### The maximum zone-centre phonon frequency without LO shift of crystals that contain rubidium and the search for a target value

Among 15 crystals that contain rubidium, which one has a maximum zone-centre phonon frequency without LO shift of 244.7 cm⁻¹ to within 30.0 cm⁻¹? We calculate the maximum zone-centre phonon frequency without LO shift with r2SCAN in the unnamed code, taking one candidate at a time.

We begin from the mean nearest-neighbour distance of the candidates, taken from earlier calculations and given in the table that follows.

| candidate | structure | mean nearest-neighbour distance (Å) |
|---|---|---|
| RbSn2AsBr2 | P-6m2 | 3.15 |
| RbK2Mn2F7 | I4/mmm | 2.25 |
| RbInS2 | I4/mcm | 2.73 |
| RbLaS2 | R-3m | 3.04 |
| RbPF6 | R-3 | 1.79 |
| Rb3As | P6_3/mmc | 3.53 |
| RbSbF6 | R-3 | 2.03 |
| Rb4CdAsP | R3m | 3.04 |
| RbNaSe | half-Heusler | 3.27 |
| CsRbPb2Cl6 | Pmn2_1 | 2.95 |
| CsRbPb2Br6 | Pmn2_1 | 3.10 |
| RbPbI3 | cubic perovskite | 3.43 |
| RbF | rock salt | 2.82 |
| Rb2TaNbO6 | P4/mmm | 2.18 |
| ThRbCuS3 | Cmcm | 2.59 |

Earlier results for crystals that contain rubidium show that those with a larger mean nearest-neighbour distance mostly have a lower maximum zone-centre phonon frequency without LO shift. We use this to guide the choice among the candidates.

For Rb2TaNbO6, the first candidate, the calculation yields 766.6 cm⁻¹. We are above the target, so a crystal with a larger mean nearest-neighbour distance comes next. For RbNaSe, with 3.27 Å, the value is 124.4 cm⁻¹. We are below the target, so a crystal with a smaller mean nearest-neighbour distance comes next. For RbLaS2, with 3.04 Å, the value is 242.9 cm⁻¹. The result agrees with the target within the tolerance, so the search ends with this crystal.